**Searching crystals of space group Pmm2 for a wanted Young's modulus**

Among 13 crystals of space group Pmm2, which one reaches a Young's modulus of 50.62 GPa within 2.00 GPa? The Young's modulus is calculated for a single candidate at a time, using GFN1-xTB in tblite. From earlier calculations, the mean nearest-neighbour distance of each candidate is already known, and the table below lists these values.

| candidate | mean nearest-neighbour distance (Å) |
|---|---|
| Si2GeSn | 2.46 |
| B4SbAsP2 | 2.03 |
| GaIn5BiP5 | 2.59 |
| Al4As3P | 2.39 |
| VW2MoS8 | 2.39 |
| Al5InP6 | 2.41 |
| In4As3P | 2.61 |
| Al2GaInAsP3 | 2.41 |
| NbW2MoS8 | 2.41 |
| Al2In2AsP3 | 2.43 |
| TaW2MoS8 | 2.42 |
| AlGa3SbAsP2 | 2.45 |
| Al3Ga3P5N | 2.34 |

For crystals of space group Pmm2, earlier results suggest that the Young's modulus is mostly lower where the mean nearest-neighbour distance is larger. We let this guide the search. The first candidate is Al2GaInAsP3, and its Young's modulus comes out as 82.07 GPa. That is too high, so next comes a crystal with a larger mean nearest-neighbour distance: Si2GeSn, whose mean nearest-neighbour distance is 2.46 Å. It gives 77.00 GPa. To bring the result down, we choose GaIn5BiP5, whose mean nearest-neighbour distance is larger at 2.59 Å. The calculation gives 51.50 GPa. So this is the crystal in question, and no further candidates need to be checked.